Calculations with PBEsol in SIESTA are used to search 8 crystals of space group P2_1/m for one with a minimum direct gap of 3.66 eV, within 0.10 eV. Only one candidate is calculated at a time. The crystal structures had been relaxed with PBE before these calculations were made. For all candidates, the mean atomic mass is known in advance. The values are as follows.

| candidate | mean atomic mass (u) |
|---|---|
| Ge2SiN4 | 32.8 |
| Si2GeN4 | 26.4 |
| ZrTiS4 | 44.6 |
| GeSn2N4 | 52.3 |
| TaNbO5 | 50.6 |
| CaMgH4 | 11.4 |
| PbSeO3 | 66.8 |
| ZrTiO4 | 33.8 |

The selection is guided by earlier results for crystals of space group P2_1/m, in which a higher mean atomic mass mostly accompanies a smaller minimum direct gap.

1. The search is begun with ZrTiO4, for which 2.79 eV is obtained.
2. The value lies below the target. A candidate with a lower mean atomic mass is therefore needed, and Si2GeN4, with 26.4 u, is calculated, giving 3.60 eV.

The search is concluded here, as this crystal gives the required value.